Using PBEsol as run in Quantum ESPRESSO, calculations are performed for Si2GeSn3N8 (C2) at several values of the biaxial strain in the (001) plane until its band gap lies within 0.001 eV of 1.090 eV. Only the settings -1.5, -0.75, 0, +0.75 and +1.5 % are available for the runs.

As a starting point, a run at 0 % yields 1.070 eV. With the value below the target and only one run available, it is not clear in which direction to proceed, so the setting is tried at +0.75 % as well. This gives 1.040 eV.

The last two runs define a straight line that crosses the target at about -0.50 %. Of the available settings, -0.75 % is closest, and it yields 1.088 eV. The direction of the last step was right, but its size was not sufficient. At -1.5 %, further along, the calculation gives 1.090 eV. This is close enough to the target to end the search, which took four runs in total.